Which of 10 crystals of space group R-3m has a minimum direct gap of 2.890 eV, to within 0.200 eV? The minimum direct gap is calculated for one candidate at a time, with HSE06@PBE in GPAW. Structural relaxation was done beforehand, with rev-vdW-DF2.

The table below lists the mean atomic mass of each candidate, which is already known.

| candidate | mean atomic mass (u) |
|---|---|
| CdBr2 | 91 |
| SrMgI4 | 103 |
| CdSnF4 | 51 |
| CaCl2 | 37 |
| ZnCl2 | 45 |
| CdCl2 | 61 |
| Sb2TeSe2 | 106 |
| HgCl2 | 90 |
| CdPtCl6 | 65 |
| Pb2SeS | 131 |

In earlier results for crystals of space group R-3m, crystals with a higher mean atomic mass have usually had a smaller minimum direct gap. The search makes use of this trend.

1. For CdBr2, the first candidate, the calculated minimum direct gap is 3.962 eV.
2. The result is above the target, so we move to a crystal with a higher mean atomic mass. We choose Sb2TeSe2 (106 u), which gives 0.509 eV.
3. Too low. A lower mean atomic mass should help, so SrMgI4 is next, with a mean atomic mass of 103 u. It gives 3.030 eV.

This is the crystal we were looking for, so the search stops here.